## Search over biaxial strain in the (001) plane for a target in-plane stress of Ta (P4_2/mnm)

I searched for the biaxial strain in the (001) plane that gave Ta (P4_2/mnm) an in-plane stress of 2.77 GPa within 0.30 GPa, calculating each setting with PBE in VASP. I was limited to runs at -1, -0.5, +0.5 and +1 %, so no intermediate settings were tried.

Starting at -1 %, I got -2.88 GPa. Since more stretching needs more tensile stress and the current value was too low, the next run went to +0.5 %. That run gave 1.42 GPa. A linear estimate from the previous two points gave about +0.97 %. I ran the nearest available setting, +1 %, which gave 2.83 GPa. That was within the tolerance of the target, so the search stopped there.

All runs mentioned so far are collected below in the order they were carried out.

```
strain (%)  in-plane stress (GPa)
-1                          -2.88
0.5                          1.42
1                            2.83
```